**The density across crystals that contain tin and how to locate a target value**

Which of these 15 crystals that contain tin has a density of 7.908 g/cm³, within 0.200 g/cm³? We calculate the density with HSE06 in VASP, one candidate at a time.

We do know one thing in advance: the mean atomic mass of each candidate, listed below.

```
candidate          structure  mean atomic mass (u)
MgIn2SnAs4               I-4                 84.04
ScTaSn2O6              Fm-3m                 55.93
Li2SnTe3                  Cc                 85.90
MgAg2SnTe4               I-4                108.64
SiSn                  P6_3mc                 73.40
Cd3SnO                 Pm-3m                 94.39
MgIn2SnAs4                P1                 84.04
CaSnO3      cubic perovskite                 41.36
MgSnPbSe3               P3m1                 97.85
CeSnO4                P4/mmm                 53.80
SnSiO4                  P6_3                 35.13
CdSnP2                 I-42d                 73.27
SiSn3O8                P-4m2                 42.68
HfPdSn          half-Heusler                134.54
Cs2Sn2O3                R-3m                 78.75
```

The search is guided by a trend seen in earlier results for crystals that contain tin, where a higher mean atomic mass mostly goes with a higher density.

Our first calculation is for Li2SnTe3, with a result of 4.375 g/cm³. Since we are below the target, we move to a higher mean atomic mass. The candidate is MgAg2SnTe4 (108.64 u), and it gives 5.351 g/cm³. The result is below the target, so the next candidate should have a higher mean atomic mass. We take HfPdSn, whose mean atomic mass is 134.54 u, and get 10.709 g/cm³. After three runs, the search ends without a match. The results so far, together with the rule that guided the search, place the wanted crystal at a mean atomic mass between 108.64 u and 134.54 u, but none of the untried candidates falls in that range. The closest result was that of MgAg2SnTe4, at 5.351 g/cm³.